Volume per atom of NiCu (R-3m) as a function of pressure

This section searches for the pressure that gives NiCu (R-3m) a volume per atom of 10.683 Å³, with a tolerance of 0.020 Å³. All runs use PET-MAD-S 1.6, as implemented in UPET. Calculations are available only at 0, 2, 4 and 6 GPa.

At 0 GPa, the first run yields 10.805 Å³. The value so far is too high. Since pressure lowers the volume per atom, the next setting is 4 GPa, which gives 10.585 Å³.

A linear estimate from the last two runs places the target near 2.2 GPa. The closest setting that can be run is 2 GPa, and it gives 10.692 Å³. This meets the target of 10.683 Å³ within the tolerance, and no further runs are needed.